Finding the share of In replaced by Ga that gives In2Pt (antifluorite) a target lattice parameter a

We want the lattice parameter a of In2Pt (antifluorite) to come to 6.379 Å, give or take 0.001 Å, and we look for the share of In replaced by Ga that does this. Each run is an HSE06 calculation in the unnamed code. Keep in mind that runs are possible only at 0, 2.5, 3.85 and 6.25 %.

The starting run at 3.85 % comes out at 6.388 Å.

We are above the target and need a second point to find the direction. At 2.5 % the result is 6.395 Å.

A linear estimate from the last two runs puts the target near 5.6 %. We run at 6.25 %, the closest available setting, and get 6.379 Å.

With this, we are within the tolerance of the target, and no further runs are needed.